Which of 11 single layers that contain selenium reaches an electron affinity of 3.701 eV, within 0.070 eV? We answer this with PBE in VASP, calculating one candidate at a time. Earlier calculations supply these values of the band gap for the candidates:

\begin{tabular}{lr}
\hline
candidate & band gap (eV) \\
\hline
Hf6TeSeS10 & 0.66 \\
Mo3Te4Se2 & 1.20 \\
Bi3SbTe2Se4 & 0.92 \\
Hf2TiSeS5 & 0.43 \\
VSeS & 0.00 \\
TiW2Se5S & 0.47 \\
Mg2GeSe6S & 1.48 \\
Al4Ga2Se3S3 & 2.10 \\
SrPSe3 & 2.20 \\
ZrHf2TeSe2S3 & 0.19 \\
HfSe2 & 0.63 \\
\hline
\end{tabular}

For single layers that contain selenium, earlier results link a larger band gap to a smaller electron affinity in most cases, and the choice of the next candidate follows this trend. We start with Hf6TeSeS10, whose electron affinity comes out as 4.993 eV. Too high, so we choose Al4Ga2Se3S3, whose band gap is larger at 2.10 eV. Its result is 3.852 eV. The result exceeds the target. We pick SrPSe3, with a larger band gap of 2.20 eV, and obtain 3.734 eV. The result falls within the tolerance of the target, so this crystal is the one sought, found after three runs.